Target: a density of states near the Fermi level of 0.680 states/eV per atom, within 0.020 states/eV per atom, among 11 crystals that contain nickel. Candidates are computed in turn with LDA in Elk. The structures were relaxed beforehand with PBE, a different method. Already known for all candidates is the mean atomic mass:

\begin{tabular}{lr}
\hline
candidate & mean atomic mass (u) \\
\hline
TiCdNiCu (P4mm) & 70.6 \\
NiSi2 (fluorite) & 38.3 \\
NiRhBiAs (P3m1) & 111.4 \\
NiPdSi (P-62m) & 64.4 \\
Al2Ni (Immm) & 37.6 \\
NiSi (Pmmn) & 43.4 \\
CoNiIr2Si4 (Pm) & 76.8 \\
AlNi (R-3m) & 42.8 \\
TaAlCoNi (P4mm) & 81.4 \\
LiGa2Ni (Heusler) & 51.3 \\
GaNiCuPd (F-43m) & 74.6 \\
\hline
\end{tabular}

Since a higher mean atomic mass has mostly meant a higher density of states near the Fermi level for crystals that contain nickel in earlier results, the next candidate is picked by its mean atomic mass.

TiCdNiCu comes first. Its density of states near the Fermi level is 0.490 states/eV per atom. To go up, the next choice is NiRhBiAs, whose mean atomic mass of 111.4 u is higher. It gives 0.685 states/eV per atom. This crystal fits the target, so the search stops here.